The aim is to find, among 13 crystals of space group P6_3/mmc, one with a density of 4.031 g/cm³, within 0.500 g/cm³. Candidates are calculated one after the other with SevenNet-0 in SevenNet.

Candidates, with their mean atomic mass as already known:

```
candidate,mean atomic mass (u)
TaW3C2,126
Co3Ru,69
ZrNi2Sb,83
TiC,30
Ni2Ge,63
V2AsC,47
Mg4ScAlO7,22
TaRu3,121
Ti3Al,43
Ir2Si,138
Ag,108
Na2S,26
ScZn4AlO7,34
```

Earlier results for crystals of space group P6_3/mmc show that those with a higher mean atomic mass mostly have a higher density. This guides the choice of candidates.

First, TaW3C2 is calculated. Result: 16.309 g/cm³.

The value is too high. The candidate Mg4ScAlO7 has a lower mean atomic mass, 22 u, and its result is 3.090 g/cm³.

Fitting a straight line to the last two points places the target near a mean atomic mass of 29 u. TiC, with 30 u, is nearest among those left and yields 4.057 g/cm³.

With this result inside the tolerance, the crystal is identified and the search is complete after three runs.